### Biaxial strain in the (001) plane and the density of SrCaCu2O4 (I4/mmm)

The biaxial strain in the (001) plane required for SrCaCu2O4 (I4/mmm) to have a density of 5.13 g/cm³, within a tolerance of 0.01 g/cm³, is found through a series of CHGNet 0.3.0 calculations in the chgnet package. Calculations are available only at the settings -1, -0.5, 0, +0.5 and +1 %.

A first calculation at 0 % yields 5.16 g/cm³. The value obtained so far is too high. Since stretching a crystal usually lowers its density, the next run uses +0.5 %, which gives 5.13 g/cm³. This value lies within the tolerance of the target, so the search stops here.